Candidates: 11 crystals that contain indium. Target maximum zone-centre phonon frequency without LO shift 341.58 cm⁻¹ ± 20.00 cm⁻¹. One calculation per candidate, PBEsol, VASP.

Earlier calculations give the following bulk modulus for the candidates.

```
candidate    structure  bulk modulus (GPa)
ScInO3             R3m               164.8
Al2InAs2P        I-4m2                71.6
Al2InAs3          Imm2                66.6
GdIn         CsCl type                59.5
MnInBr3            R3m                27.9
In3AgAs2Se2      P-4m2                54.9
Ga3InSbAs3        Amm2                58.8
VInFe2         Heusler               215.8
AlIn2BiAs2          Cm                51.3
In2SbP            R-3m                66.2
In2BAsP2          P3m1                72.2
```

Previous results for crystals that contain indium: higher bulk modulus, mostly higher maximum zone-centre phonon frequency without LO shift. Used to order the candidates.

First candidate: In2BAsP2. Maximum zone-centre phonon frequency without LO shift: 696.84 cm⁻¹. Above target. The next candidate, MnInBr3, has a lower bulk modulus of 27.9 GPa and returns 164.38 cm⁻¹. From the last two results, linearly, target at bulk modulus ≈ 42.6 GPa. AlIn2BiAs2 comes closest with 51.3 GPa and gives 335.65 cm⁻¹. That meets the target of 341.58 cm⁻¹, so this crystal is the one looked for. Stopped after three runs.